**Tuning the volume per atom of CaLaAlO4 (I4mm) by biaxial strain in the (110) plane**

At which biaxial strain in the (110) plane does the volume per atom of CaLaAlO4 (I4mm) reach 12.644 Å³, within 0.030 Å³? Calculations with MACE-MPA-0 in MACE answer this. The settings open to calculation are 0, +1, +2 and +3 %, and no others.

A first run at +3 % yields 12.809 Å³. The value so far is too high. Since stretching a crystal usually gives it more volume, the next run uses +2 %, which gives 12.633 Å³. This is within the tolerance. The search is complete after two runs. An interpolation between runs gives about +2.06 % for exactly 12.644 Å³.